We look for a crystal with a band gap of 3.194 eV, within 0.100 eV, among 11 crystals of two elements. Each candidate is calculated separately with PBE+D3(BJ), using VASP 6.6.1. Before these calculations, all structures were relaxed with PBEsol. Each candidate's mean atomic mass, which is already available, is given in the table below.

```json
[
  {"candidate": "Ag2S (Pn-3m)", "mean atomic mass (u)": 83},
  {"candidate": "Ge3N4 (P31c)", "mean atomic mass (u)": 39},
  {"candidate": "SiSn3 (P3m1)", "mean atomic mass (u)": 96},
  {"candidate": "SnO2 (P3_221)", "mean atomic mass (u)": 50},
  {"candidate": "Al2Cu3 (C2/m)", "mean atomic mass (u)": 49},
  {"candidate": "SiO2 (P4_12_12)", "mean atomic mass (u)": 20},
  {"candidate": "Si5C3 (Cm)", "mean atomic mass (u)": 22},
  {"candidate": "SrLa (WC type)", "mean atomic mass (u)": 113},
  {"candidate": "CuSe (P6_3/mmc)", "mean atomic mass (u)": 71},
  {"candidate": "LiC (Immm)", "mean atomic mass (u)": 9},
  {"candidate": "BP (zinc blende)", "mean atomic mass (u)": 21}
]
```

The search is guided by a trend seen in earlier results for crystals of two elements, where a higher mean atomic mass mostly comes with a smaller band gap.

1. The first candidate is Si5C3, and its band gap comes out as 0.000 eV.
2. To raise the value toward the target, we move to a lower mean atomic mass with LiC, whose mean atomic mass is 9 u. Its result is 3.250 eV.

That value is close enough to the target of 3.194 eV, so this crystal is the one sought.